The target is a volume per atom of 12.52 Å³ for HfO2 (rutile), with a tolerance of 0.01 Å³. The strain along [100] under uniaxial stress is varied, and each setting is calculated with PBEsol in the unnamed plane-wave code. Only the values 0, +1.2, +2.4 and +3.6 % can be sampled in the calculations.

The first run, at +3.6 %, gives 12.57 Å³.

The value is too high at this point. We moved to +2.4 %, since stretching a crystal usually gives it more volume. The new value is 12.55 Å³.

Not far enough yet. Continuing in the same direction, the run at +1.2 % gives 12.51 Å³.

This value is close enough to the target. The search is complete after three runs.